**Finding a target density among crystals that contain germanium**

The goal is a density of 5.465 g/cm³, with a tolerance of 0.100 g/cm³. We go through 11 crystals that contain germanium one at a time and calculate the density with PBEsol in VASP.

For all candidates, the mean atomic mass is available beforehand, as listed below.

```
candidate            mean atomic mass (u)
Nb3Si4Ge2C5 (Cm)                       43
CaAg2GeO4 (I-42m)                      49
NiPdSiGe (P4mm)                        66
VTlGeC (R3m)                           85
Cu4Hg2GeSnS8 (Amm2)                    69
Ni4Pd3SiGe4 (I4mm)                     73
Co2NiPdSi3Ge (Pm)                      55
SiGe5N8 (I-4)                          36
GeSnO4 (Pmn2_1)                        43
Ni7PtSiGe7 (Cm)                        71
Si8GeSn2Pb (Cm)                        62
```

The search draws on earlier results for crystals that contain germanium, which show that a higher mean atomic mass mostly comes with a higher density.

The first candidate is GeSnO4, with a density of 6.548 g/cm³. The result lies above the target. We move to a lower mean atomic mass and take SiGe5N8 (36 u), which yields 5.434 g/cm³. This crystal is the one the search looks for, so the search ends here.